Matching a set minimum direct gap within crystals of space group Cmc2_1

One candidate at a time, calculations with LDA in SIESTA determine the minimum direct gap until one of 12 crystals of space group Cmc2_1 gives 5.718 eV within 0.200 eV.

Each candidate already has a calculated mean nearest-neighbour distance from earlier work, listed here:

```json
[
  {"candidate": "Li2SiO3", "mean nearest-neighbour distance (Å)": 1.7124},
  {"candidate": "LiGe2N3", "mean nearest-neighbour distance (Å)": 1.8644},
  {"candidate": "Ba2PbP2", "mean nearest-neighbour distance (Å)": 2.8892},
  {"candidate": "GeSnSe2", "mean nearest-neighbour distance (Å)": 2.7073},
  {"candidate": "Ti2N2O", "mean nearest-neighbour distance (Å)": 1.8322},
  {"candidate": "LiSi2N3", "mean nearest-neighbour distance (Å)": 1.7615},
  {"candidate": "Sc3BN4", "mean nearest-neighbour distance (Å)": 1.8327},
  {"candidate": "In3BN4", "mean nearest-neighbour distance (Å)": 1.8468},
  {"candidate": "Ti2SN2", "mean nearest-neighbour distance (Å)": 1.9584},
  {"candidate": "Si2N2O", "mean nearest-neighbour distance (Å)": 1.6639},
  {"candidate": "Ba2PbAs2", "mean nearest-neighbour distance (Å)": 2.9734},
  {"candidate": "Al3BN4", "mean nearest-neighbour distance (Å)": 1.7189}
]
```

Among crystals of space group Cmc2_1, a larger mean nearest-neighbour distance mostly goes with a smaller minimum direct gap, according to earlier results. The search uses this to choose candidates. A calculation for In3BN4, the first candidate, gives a minimum direct gap of 0.490 eV. The result falls short of the target. The search moves to a smaller mean nearest-neighbour distance and takes Li2SiO3 (1.7124 Å), which gives 5.788 eV. This matches the target of 5.718 eV, and the search ends after two runs.